Among 10 crystals that contain aluminium, a crystal with a band gap of 1.282 eV, within 0.060 eV, is sought. Each candidate is calculated in turn with WC using GPAW. All structures were relaxed with LDA before these calculations. For every candidate, the mean atomic mass is known in advance, as listed here.

| candidate | structure | mean atomic mass (u) |
|---|---|---|
| AlCu6Ir | R-3m | 75.06 |
| AlInAsP | R3m | 61.92 |
| AlGa3Sb4 | Amm2 | 90.40 |
| AlGa2P3 | Cm | 43.23 |
| AlGa2P3 | Imm2 | 43.23 |
| TaAl2Ni | I-4m2 | 73.40 |
| AlCu6Pt | R-3m | 75.42 |
| Sc2AlN3 | C2/m | 26.49 |
| Al2Ga3In3Sb8 | Cm | 98.85 |
| Al2Ga3P5 | Cm | 41.80 |

Among crystals that contain aluminium, those with a higher mean atomic mass have mostly had a smaller band gap in earlier results, and the search uses this as a guide.

First, Al2Ga3P5 is calculated. Its band gap is 1.435 eV. With the result too high, the search turns to a higher mean atomic mass. AlGa2P3 (Cm), with 43.23 u, gives 1.478 eV. For AlGa2P3 (Cm), the result departed from the target, in contrast to the expected trend. This shows that the mean atomic mass alone does not decide the result. The search continues. With the result too high, the search turns to a higher mean atomic mass. AlInAsP, with 61.92 u, gives 1.297 eV. The search ends here, since this crystal meets the target within the tolerance.